# Selection of crystals of space group C2/m by minimum direct gap

This entry searches 8 crystals of space group C2/m for a minimum direct gap of 2.19 eV, allowing a deviation of 0.09 eV. Each candidate is calculated separately with r2SCAN in VASP.

Known in advance for all candidates is the mean atomic mass, as listed here:

```
candidate	mean atomic mass (u)
LuScGa6N8	46.89
Zr2HfTiS8	55.44
Ta8Ag2O21	64.49
Ge3SnTe2Se2	93.72
Mg2TiGeO6	26.51
KTlO	86.49
Ga3AlN4	36.52
SnPb5Se6	135.71
```

Within crystals of space group C2/m, earlier calculations show that a smaller minimum direct gap mostly accompanies a higher mean atomic mass. Candidates are chosen with this in mind.

1. The search begins with Ge3SnTe2Se2. Its minimum direct gap is calculated to be 0.23 eV.
2. As the result falls short of the target, the next candidate should have a lower mean atomic mass. Ga3AlN4, with 36.52 u, gives 2.25 eV.

This value agrees with the target of 2.19 eV within the tolerance, so this crystal is the one sought.